A maximum zone-centre vibration frequency of 440.9 cm⁻¹, within 4.0 cm⁻¹, was sought for ThN (rock salt) by varying the share of Th replaced by Y. All runs were performed with PBEsol in the unnamed code. The settings available for the runs are limited to 0, 25, 50, 75 and 100 %.

At 0 %, the first calculation yielded 366.9 cm⁻¹. With the first run placed at the end of the range and its value found to be too low, the settings on one side were excluded. The calculation at 50 % followed and gave 375.9 cm⁻¹. The change was in the correct direction but insufficient. A run at 75 %, further along, gave 400.9 cm⁻¹. The last step went in the right direction but not far enough, so the next run was made further on, at 100 %. It gave 442.7 cm⁻¹. The value agrees with the target of 440.9 cm⁻¹ within the tolerance, and the search was therefore stopped after four runs.